# Tuning the Fermi velocity of CuPtSn2 (P-3m1) by biaxial strain in the (0001) plane

Here the biaxial strain in the (0001) plane is varied until the calculated Fermi velocity of CuPtSn2 (P-3m1) lies within 0.05 ×10⁵ m/s of 9.98 ×10⁵ m/s. All runs use LDA in VASP. Calculations are limited to a fixed set of settings, namely -1, 0, +1 and +2 %.

At 0 %, the starting point, the result is 9.67 ×10⁵ m/s. Because the result is too low and one run cannot tell which way to go, +1 % is tried as a second setting, giving 9.30 ×10⁵ m/s. The linear estimate from the last two runs is about -0.8 %. Taking the nearest available setting, -1 %, the calculation gives 9.97 ×10⁵ m/s. With this, the target of 9.98 ×10⁵ m/s is met within the tolerance, and no further runs are needed.